# Selecting by ionisation energy among films with (101) faces

I sought, among 16 films with (101) faces, a crystal with an ionisation energy of 8.4 eV within 0.1 eV. The ionisation energy was computed with PBEsol in VASP, one candidate at a time.

From earlier calculations, the mean nearest-neighbour distance of each candidate is already known. I list these values in the following table.

| candidate | crystal structure | film | mean nearest-neighbour distance (Å) |
|---|---|---|---|
| BaRu2As2(101) | I4/mmm | 3.9 Å | 2.590 |
| TlS(101) | I4/mcm | 10.2 Å | 2.605 |
| Bi2TeO2(101) | I4/mmm | 3.8 Å | 2.310 |
| Na4SeS(101) | P4/mmm | 15.3 Å | 2.835 |
| Ti2SeO3(101) | – | 10 Å, Se at the surface | 1.934 |
| HfO2(101) | – | 9 Å, O at the surface | 2.064 |
| SrFe2As2(101) | I4/mmm | 3.7 Å | 2.435 |
| Nd2TeO2(101) | I4/mmm | 3.8 Å | 2.359 |
| NaMgAs(101) | P4/nmm | 11.2 Å | 2.745 |
| TiO2(101) | I4_1/amd | 14.0 Å | 1.873 |
| WO3(101) | P4/ncc | 6.6 Å | 1.789 |
| Gd2SeO2(101) | I4/mmm | 3.6 Å | 2.278 |
| Ba3In2O6(101) | I4/mmm | 8.2 Å | 2.234 |
| Bi2SeO2(101) | I4/mmm | 7.4 Å | 2.314 |
| Pt3S2O(101) | – | 9 Å, O at the surface | 2.155 |
| LaBiSe2O(101) | P4/nmm | 7.9 Å | 2.518 |

My choice is guided by earlier results for films with (101) faces, in which those with a larger mean nearest-neighbour distance mostly show a lower ionisation energy. For TlS(101), the first candidate, I obtain 4.8 eV. The result is below the target. Moving to a smaller mean nearest-neighbour distance, I took WO3(101), at 1.789 Å, which gives 8.4 eV. I stop here, since this crystal meets the target of 8.4 eV.